## Search among crystals that contain indium for a given maximum zone-centre phonon frequency without LO shift

Among 9 crystals that contain indium, one with a maximum zone-centre phonon frequency without LO shift of 261.1 cm⁻¹, within 20.0 cm⁻¹, is sought. The maximum zone-centre phonon frequency without LO shift is obtained with PET-MAD-S 1.6+D3(BJ) in UPET 0.3.1, one candidate per run.

The following table gives the known mean atomic mass of each candidate.

\begin{tabular}{lrr}
\hline
candidate & structure & mean atomic mass (u) \\
\hline
Y2ScInN4 & C2/m & 49.20 \\
InB3N4 & Imm2 & 25.41 \\
Ga3In2Sb5 & I-4m2 & 104.76 \\
Ga2In4Se5S & Cm & 85.47 \\
Ga2InSb3 & Cm & 103.26 \\
Al2InAs3 & I-4m2 & 65.59 \\
Ga2In2TeSe3 & P3m1 & 91.70 \\
Y6AlInN8 & C2/m & 49.21 \\
InN & wurtzite & 64.41 \\
\hline
\end{tabular}

The candidates are crystals that contain indium. For such crystals that contain indium, earlier results link a higher mean atomic mass with a lower maximum zone-centre phonon frequency without LO shift in most cases. The choice relies on this link. The first calculation, for Ga3In2Sb5, yields a maximum zone-centre phonon frequency without LO shift of 220.4 cm⁻¹. Since the value is below the target, a crystal with a lower mean atomic mass is chosen next. This is Ga2InSb3 (103.26 u), which gives 219.0 cm⁻¹. Against the trend, Ga2InSb3 moves the result away from the target. The search continues, with mean atomic mass treated as a guide rather than a rule. Since the value is below the target, a crystal with a lower mean atomic mass is chosen next. This is Ga2In2TeSe3 (91.70 u), which gives 263.6 cm⁻¹. This is within the tolerance. The search ends after three runs with this crystal.